The target is a density of states near the Fermi level of 0.595 states/eV per atom, within 0.030 states/eV per atom, among 12 crystals that contain zirconium. Each candidate is calculated in turn with LDA, using CP2K. The crystal structures had been relaxed with PBEsol before these calculations.

The mean atomic mass of each candidate is already known:

| candidate | structure | mean atomic mass (u) |
|---|---|---|
| Zr2VN3 | Immm | 45.9 |
| Zr2Ga | I4/mcm | 84.1 |
| ZrN | NiAs type | 52.6 |
| ZrSi | Cmcm | 59.7 |
| Zr4CN3 | Pmmm | 52.4 |
| ZrCu | Cm | 77.4 |
| ZrN | rock salt | 52.6 |
| ZrVNi4 | C2/m | 62.8 |
| Zr2CN | P4/mmm | 52.1 |
| ZrTiSi2 | P2_1/m | 48.8 |
| ZrCo2Si2 | I4/mmm | 53.1 |
| Zr2AlN | P6_3/mmc | 55.9 |

For crystals that contain zirconium, earlier results show that the density of states near the Fermi level is mostly higher where the mean atomic mass is higher. This rule guides which candidate comes next. For Zr4CN3, the first candidate, the calculation gives 0.310 states/eV per atom. With the result too low, ZrVNi4 is chosen for its higher mean atomic mass of 62.8 u. It returns 0.610 states/eV per atom. This crystal matches the target of 0.595 states/eV per atom and is the one that was looked for. The search ends after two runs.